# The longitudinal speed of sound of crystals of four elements and the search for a target value

We search 11 crystals of four elements for a longitudinal speed of sound of 8.133 km/s, within 0.200 km/s, and calculate the longitudinal speed of sound for one candidate at a time with LDA in CP2K 2026.2. We already know the mean atomic mass of all candidates, as the following table shows.

```
candidate,structure,mean atomic mass (u)
Zn2GaPN4,I-4,35.9
Al4TeSeS2,Pm,47.3
TiCd2SnO6,R3,48.7
CdHgSeS,Pmm2,106.0
CdHg2Te2S,P3m1,133.5
CdHgTeS,P3m1,118.2
BPS2O2,C2,23.0
YScP2O8,I-4m2,27.0
AlGa2As2N,P3m1,55.0
SnPb2Te2S,P-3m1,136.7
Zn5TeSe2S2,I-4m2,67.7
```

Earlier results for crystals of four elements show that those with a higher mean atomic mass mostly have a lower longitudinal speed of sound. I use this to guide the choice. The search opens with CdHg2Te2S, which gives 3.074 km/s. The value falls short of the target. We therefore try YScP2O8, which has a lower mean atomic mass of 27.0 u, and obtain 8.177 km/s. This matches 8.133 km/s within the tolerance, so the search ends here after two runs.